Calculations with PBE in GPAW 26.7.0 serve to find the pressure that brings the mean nearest-neighbour distance of SiGe (P-6m2) to 2.4018 Å, to within 0.0010 Å. Calculations are available only at 0, 0.5, 1, 1.5 and 2 GPa, so the answer must be chosen from these settings.

At 0.5 GPa, the starting point, the result is 2.4167 Å. Because pressure usually brings the atoms closer together, a value that is too high calls for a move to 1.5 GPa. That setting gives 2.4068 Å. A linear estimate from the last two results puts the target at about 2.01 GPa, so the run is made at 2 GPa, the closest setting available, and gives 2.4020 Å. The target of 2.4018 Å is thereby reached within the tolerance, after three runs in total.